### Nb2VMo3S12 (single layer): matching a target mean nearest-neighbour distance by varying the biaxial strain in its plane

We searched for the biaxial strain in its plane that gave Nb2VMo3S12 (single layer) a mean nearest-neighbour distance of 2.4361 Å, within 0.0020 Å. The calculations used PBE in CP2K. The available settings were -3, -1.5, 0, +1.5 and +3 %. No others could be used.

A first run at +1.5 % came out at 2.4225 Å. The current value was too low. The next step followed from the fact that stretching a crystal usually moves its atoms apart. We chose +3 %. It gave 2.4349 Å. The target of 2.4361 Å was met at +3 %, with 2.4349 Å. That took two runs.